Among 16 crystals that contain oxygen, which has a maximum instantaneous d-shell moment of 2.06 μB, within 0.10 μB? To find out, we calculated the maximum instantaneous d-shell moment of one candidate at a time with PBEsol+DMFT in w2dynamics. The crystal structures used here had been relaxed beforehand with r2SCAN. The DMFT results are for the paramagnetic state at 600 K. The table below gives the maximum lasting d-shell moment for each candidate, as obtained in earlier calculations.

| candidate | max. lasting moment of a d shell (μB) |
|---|---|
| VWO4 (Pmn2_1) | 1.862 |
| TiZnO3 (R-3) | 0.037 |
| TiGeO4 (I4_1/a) | 0.036 |
| TiVO4 (P2_12_12_1) | 0.963 |
| Sr2ZrPdO6 (Fm-3m) | 0.000 |
| BiFeO3 (R3m) | 4.682 |
| MnAlCdAgO4 (I-4) | 4.811 |
| MoO2 (P4_2/mnm) | 1.634 |
| ScNiO3 (R-3c) | 0.636 |
| CuSnO3 (R-3) | 0.932 |
| SrPd2O6 (P-31m) | 0.137 |
| ZrVO4 (Pc) | 0.982 |
| SrCu3O4 (Cmmm) | 0.472 |
| Ta2CuO6 (P4_2/mnm) | 0.914 |
| RuPbO3 (P6_3/mmc) | 1.303 |
| Ta2PdO6 (Cmmm) | 1.553 |

Earlier results for crystals that contain oxygen show that those with a larger maximum lasting d-shell moment mostly have a larger maximum instantaneous d-shell moment. We use this to guide the choice of candidates.

A first calculation for SrCu3O4 gives 0.91 μB.

Since the result is too low, we moved to a larger maximum lasting d-shell moment and calculated VWO4 (1.862 μB), obtaining 2.18 μB.

Fitting a straight line to the last two results gives a maximum lasting d-shell moment of about 1.731 μB for the target. The next candidate is MoO2 (1.634 μB), the nearest one remaining, which gives 2.12 μB.

This crystal is the one we were looking for, and the search ends here.